This memo tracks a search: for TiV3O8 (Cm), what biaxial strain in the (001) plane brings the mean nearest-neighbour distance to 1.8069 Å within 0.0010 Å? Each run uses r2SCAN in VASP. The choice is restricted to the settings we can actually run, which are -3.6, -2.4, -1.2 and 0 %.

At 0 %, the first result is 1.8157 Å.

So far the result is too high. We know that stretching a crystal usually moves its atoms apart, so that points to -2.4 % as the next setting. It gives 1.7982 Å.

From the last two runs, a linear estimate lands at about -1.2 %. The closest setting we can use is -1.2 %. Result: 1.8066 Å.

That result is within the tolerance, which wraps up the search after three runs.

Here is the full list of runs described above, in order:

```
strain (%)  mean nearest-neighbour distance (Å)
0                                        1.8157
-2.4                                     1.7982
-1.2                                     1.8066
```